The question here is which biaxial strain in the (001) plane brings the volume per atom of Cu (fcc) to 11.639 Å³, within 0.008 Å³. I ran ADP in LAMMPS to find it. The available runs cover -2.25, -1.5, -0.75 and 0 % and nothing in between.

The run at 0 % comes out at 11.810 Å³. With the value too high, I used what is known from physics: stretching a crystal usually gives it more volume. That pointed me to -0.75 %, and the run gave 11.758 Å³. The linear estimate from the last two points is -2.47 %. I take -2.25 % as the nearest available setting. It gives 11.640 Å³. That is close enough, so no further runs were needed.